The aim is to find, among 11 crystals of space group P-43m, one with a density of 4.946 g/cm³ to within 0.100 g/cm³. Each candidate was calculated in turn with PET-MAD-S 1.6 in UPET. The mean atomic mass is already known for each candidate:

| candidate | mean atomic mass (u) |
|---|---|
| AlIn3P4 | 62 |
| In4AsP3 | 78 |
| Al4PN3 | 23 |
| Si7Sn | 39 |
| MgZn3O4 | 36 |
| CdHg3Te4 | 153 |
| Al4P3N | 27 |
| Ga3AlN4 | 37 |
| Si7C | 26 |
| Mg3As2P4 | 39 |
| Mg3ZnSe4 | 57 |

The choice is guided by earlier results for crystals of space group P-43m: in these, a higher mean atomic mass usually comes with a higher density.

First up is Al4PN3: its density comes out at 2.979 g/cm³.

Too low. A higher mean atomic mass should help, so In4AsP3 (78 u) comes next, giving 4.934 g/cm³.

The search ends with In4AsP3, which gives 4.934 g/cm³, after two runs in all.